Our task is to find, among 12 films with (110) faces that contain sulfur, a crystal whose band gap equals 1.1 eV within 0.1 eV. Calculations with PBE in Quantum ESPRESSO 7.5 are carried out for one candidate at a time.

The table below lists the mean nearest-neighbour distance of the candidates, as obtained in earlier calculations.

```
candidate        crystal structure                     film  mean nearest-neighbour distance (Å)
Cd5Te3S2(110)                    –   12 Å, S at the surface                               2.6836
YPb2BiP2S2(110)                  –  12 Å, Bi at the surface                               2.7884
PbSnS2(110)                 Pmc2_1                    8.9 Å                               2.6458
Pb5TeS4(110)                  C2/m                    8.2 Å                               2.7647
YPbPS(110)                       –   12 Å, Y at the surface                               2.8167
Si5S8O2(110)                     –   10 Å, O at the surface                               1.9812
PbS(110)                 rock salt                    6.4 Å                               2.9194
AgPS3(110)                    C2/m                   17.0 Å                               2.1482
Ba3ZnP2S(110)               P4/mmm                   13.2 Å                               2.7247
SnS(110)                      Pnma                    3.8 Å                               2.5922
Li3PSe2S2(110)                Fmm2                   11.6 Å                               2.2490
Hg3Te2S(110)                     –   14 Å, S at the surface                               2.7170
```

Since earlier results for films with (110) faces that contain sulfur show that a larger mean nearest-neighbour distance mostly accompanies a smaller band gap, we let the mean nearest-neighbour distance guide the choice.

The first candidate is YPb2BiP2S2(110). Its band gap comes out as 0.0 eV. As the result is too low, we proceed to SnS(110), whose mean nearest-neighbour distance of 2.5922 Å is smaller. The calculation gives 1.0 eV. The calculation for SnS(110) gives 1.0 eV, within the tolerance of the target, and the search is complete after two runs.